At which strain along [100] under uniaxial stress does the transverse strain of Ni3PdSi4 (Pm) come to 0.40 %, within 0.04 %? PET-OMat-S calculations in UPET were used to find out. Only the settings -1, -0.5, +0.5 and +1 % were available for runs.

A first calculation at +1 % returned -0.46 %. The last result was too low. The next setting, -0.5 %, was chosen on the side indicated by the fact that a crystal that is stretched in one direction usually shrinks across it. It gave 0.20 %.

A linear estimate from the last two results put the target at about -0.95 %. The run was made at -1 %, the closest setting, and gave 0.42 %. This was within the tolerance, and the search ended after three runs.